This search looks for the pressure that gives ZrGeO4 (Cmmm) a minimum direct gap of 2.94 eV, with a tolerance of 0.01 eV. All runs use G0W0@PBE in ABINIT. The crystal structures were relaxed beforehand with PBEsol. Runs are available only at 0, 1.5, 3, 4.5 and 6 GPa.

A first calculation at 6 GPa yields 2.98 eV.
With the extreme setting, the first result was too high. The search therefore continued on the one remaining side with 4.5 GPa, which gave 2.94 eV.
The value is close enough to the target, so no further run is needed. The search took two runs.